**Selecting from crystals that contain titanium by their maximum zone-centre phonon frequencies without LO shift**

The target is a maximum zone-centre phonon frequency without LO shift of 404 cm⁻¹, with a tolerance of 20 cm⁻¹, and the candidates are 8 crystals that contain titanium. Their maximum zone-centre phonon frequency without LO shift is calculated one by one with SevenNet-l3i5 in SevenNet.

For each candidate, the volume per atom is already known from earlier calculations. These values are listed below.

| candidate | structure | volume per atom (Å³) |
|---|---|---|
| SrLa2TiO6 | R32 | 17.6 |
| Ti2CuRu | P4/mmm | 14.8 |
| Hf2TiMoO8 | P2/m | 12.1 |
| SrHfTi2O6 | P4/mmm | 11.6 |
| Hf2TiNbO8 | P2/m | 12.1 |
| TiAl6Co6 | P6/mmm | 12.8 |
| TiCoAuMo | P4mm | 15.1 |
| Ba2TiMnO6 | P4/mmm | 13.0 |

Earlier results for crystals that contain titanium indicate that a larger volume per atom mostly goes together with a lower maximum zone-centre phonon frequency without LO shift. The choice of candidates was based on this.

As a starting point, SrHfTi2O6 is calculated, giving a maximum zone-centre phonon frequency without LO shift of 881 cm⁻¹.

With the result too high, TiCoAuMo is chosen next for its larger volume per atom of 15.1 Å³. It gives 265 cm⁻¹.

The last two results define a straight line that reaches the target at a volume per atom of about 14.3 Å³. Of the candidates not yet calculated, Ti2CuRu (14.8 Å³) is closest, and its result is 269 cm⁻¹.

Since the result lies below the target, the next candidate should have a smaller volume per atom. This is Ba2TiMnO6, with 13.0 Å³, and its calculation gives 587 cm⁻¹.

The search therefore ends here. Following the guiding rule and the values computed so far, a volume per atom between 13.0 Å³ and 14.8 Å³ would be expected for the crystal sought, although no untried candidate falls between these two values. The nearest result, against a target of 404 cm⁻¹, was 269 cm⁻¹ for Ti2CuRu.